At which pressure does LiI (rock salt) reach a minimum direct gap of 6.40 eV, within 0.03 eV? This is determined by calculations with G0W0@LDA in ABINIT 10.8.3. Before the property calculations, each structure was relaxed with r2SCAN. Calculations are available only at 0, 1, 2, 3 and 4 GPa.

Run 1: 2 GPa, result 6.24 eV.

Since the result falls short of the target and one run cannot show the trend, 1 GPa is tried next. Result: 6.10 eV.

A straight line through the last two runs reaches the target at about 3.1 GPa. The nearest available setting is 3 GPa, which gives 6.39 eV.

That lies within the tolerance, so no further runs are made.